We look among 10 crystals that contain nitrogen for one with a mean nearest-neighbour distance of 1.902 Å, within 0.010 Å. The mean nearest-neighbour distance is calculated for one candidate at a time, with r2SCAN in VASP.

Below, each candidate appears with its known mean atomic mass.

```
candidate,structure,mean atomic mass (u)
Cu3N,ReO3 type,51.2
RbTiCuN2,P-4m2,45.0
CaSiN2,I-42d,24.0
TiCrCN,Cm,31.5
Ga7InN8,Cmmm,44.7
ScAl3N4,P3m1,22.7
Ti2NbW3N6,P3m1,68.7
Nb7MoN8,Pmm2,53.6
CN,Pnnm,13.0
Zr3Hf3S2N6O,Cm,64.9
```

Among crystals that contain nitrogen, those with a higher mean atomic mass mostly have a larger mean nearest-neighbour distance, according to earlier results. The search uses this trend.

We start with Ti2NbW3N6. It gives 2.165 Å.

Too high, so a crystal with a lower mean atomic mass is tried: RbTiCuN2, at 45.0 u, which gives 2.203 Å.

The value for RbTiCuN2 moved away from the target. Thus mean atomic mass is not the only factor. We go on. Since the value is too high, we try ScAl3N4. Its mean atomic mass of 22.7 u is lower. The result is 1.912 Å.

This crystal is the one sought, and the search stops.